The biaxial strain in the (001) plane that brings the volume per atom of ZrHfNb2O8 (P-4m2) to 11.586 Å³ ± 0.050 Å³ is sought, using SevenNet-0 in SevenNet 0.13.0. Calculations can be set up at -3, -1.5, 0, +1.5 and +3 % and at no other settings.

The first run, at 0 %, gives 11.328 Å³.

The value is too low. Since stretching a crystal usually gives it more volume, the next run uses +1.5 %, which gives 11.563 Å³. The target is met within the tolerance, which ends the search.